Finding the share of Al replaced by In that gives AlN (zinc blende) a chosen Young's modulus

The Young's modulus of AlN (zinc blende) is to be brought to 141.3 GPa, within 9.0 GPa, by choosing the share of Al replaced by In. r2SCAN calculations in the unnamed code are used. The possible settings are 0, 25, 50, 75 and 100 %. Values between them were not calculated.

The search starts at 0 %. This gives 328.0 GPa. A result that is too high at an extreme setting leaves settings on one side only. The search therefore continued with 25 %. This run gave 265.8 GPa. By a linear estimate, the target lies at about 75 %. The run is made at 75 %, the nearest possible setting. It yields 179.6 GPa. The last two runs define a straight line. It meets the target at about 97 %. The next run is at 100 %, the nearest setting. The result is 145.4 GPa. With 145.4 GPa at 100 %, the target is met. The search used four runs.